To find the share of As replaced by Sb that brings the lattice parameter b of GaIn5As6 (Cm) to 4.28 Å (within 0.02 Å), I ran a series of r2SCAN calculations with VASP 6.6.1. The choice is limited to 0, 16.7, 50, 83.3 and 100 %, so any answer has to be one of those.

I started at 100 %, which gives 4.59 Å.

Too high on the first try, and that try was already at one end of the range. So the remaining candidates all lie on one side, and the next run uses 50 %, giving 4.43 Å.

Fitting a straight line to the last two runs suggests 3 %. The closest setting on offer is 0 %, and the result is 4.27 Å.

That is within the tolerance, so the search stops here.